### The Young's modulus across crystals that contain antimony: a search for a set value

The task is to find which of 12 crystals that contain antimony has a Young's modulus of 124.6 GPa, within 4.0 GPa. The Young's modulus is calculated for one candidate at a time with PBEsol in the unnamed code.

The table below lists the volume per atom of each candidate, taken from earlier calculations.

| candidate | volume per atom (Å³) |
|---|---|
| Al2GaInSbAs3 (Cm) | 25.6 |
| TaSbO4 (Cmmm) | 13.4 |
| In2SbP (P3m1) | 29.8 |
| AlGaBSb3 (Imm2) | 24.9 |
| Y3Sb2S (P-3m1) | 25.7 |
| Sc4Pd3PtSb4 (P-43m) | 20.8 |
| FeSbI (Pmn2_1) | 21.2 |
| Ti5AlSb2 (I4/mcm) | 17.4 |
| In3SbAsP (P3m1) | 29.3 |
| Al3GaGeSb2Te (Cm) | 27.8 |
| FeSb3 (Im-3) | 23.1 |
| PbSb2O6 (R3) | 14.7 |

The selection relies on a trend seen in earlier results for crystals that contain antimony: a larger volume per atom mostly accompanies a lower Young's modulus. AlGaBSb3 is calculated first. Its Young's modulus is 91.5 GPa. The result is too low. The next candidate therefore has a smaller volume per atom: Sc4Pd3PtSb4, at 20.8 Å³, which gives 137.5 GPa. Joining the two latest results by a straight line gives a volume per atom of roughly 21.9 Å³ for the target. Among those left, FeSbI, with 21.2 Å³, lies nearest. Its result is 149.1 GPa. Contrary to expectation from the volume per atom, the result for FeSbI is further from the target. The search proceeds with the remaining candidates. Since the value exceeds the target, the search moves to a larger volume per atom and takes FeSb3 (23.1 Å³). Its result is 122.2 GPa. The value is within the tolerance of the target, so this is the crystal that was looked for, and four runs were needed.